Which of the films with (010) faces has the wanted ionisation energy

This entry looks for an ionisation energy of 4.4 eV, to within 0.1 eV, among 8 films with (010) faces, calculating one candidate at a time with r2SCAN+D3(BJ) in VASP. Relaxation of the structures was done separately, with PBEsol, ahead of these runs. Band gaps for each candidate, from earlier calculations:

| candidate | crystal structure | film | band gap (eV) |
|---|---|---|---|
| Al2InAsP2(010) | Imm2 | 12.0 Å | 1.1 |
| Al2InSbAs2(010) | Imm2 | 4.2 Å | 1.3 |
| GaInAs2(010) | Cm | 8.3 Å | 1.3 |
| ZnBi(010) | Pbca | 7.9 Å | 0.3 |
| Si2GeN4(010) | P2_1/m | 7.4 Å | 1.3 |
| SnSiO4(010) | Cmmm | 12.9 Å | 2.0 |
| In3SbP2(010) | Imm2 | 12.9 Å | 0.8 |
| Hg2TeSe(010) | Pmc2_1 | 7.7 Å | 0.6 |

Guiding the choice: in earlier results for films with (010) faces, those with a larger band gap mostly had a higher ionisation energy. Hg2TeSe(010) is calculated first and gives 5.1 eV. Too high. Next is ZnBi(010), which has a smaller band gap (0.3 eV), giving 4.4 eV. This is the crystal we were looking for, so the search stops here.